### Worked solution: matching the maximum zone-centre phonon frequency without LO shift of AlP (wurtzite) by choice of strain along [1-100] under uniaxial stress

I want the strain along [1-100] under uniaxial stress at which AlP (wurtzite) has a maximum zone-centre phonon frequency without LO shift of 438.1 cm⁻¹, to within 0.5 cm⁻¹. To find it, I run PET-OMAD-S calculations in UPET. The settings available to me are -2, -1, 0, +1 and +2 %, and nothing in between.

A first run at 0 % yields 432.7 cm⁻¹. Since the result is too low and a single run shows no direction, I add a run at +2 %. It yields 427.6 cm⁻¹. A straight line through the last two runs reaches the target at about -2.1 %. The nearest available setting is -2 %, which gives 438.3 cm⁻¹. This satisfies the tolerance, so no further run is needed.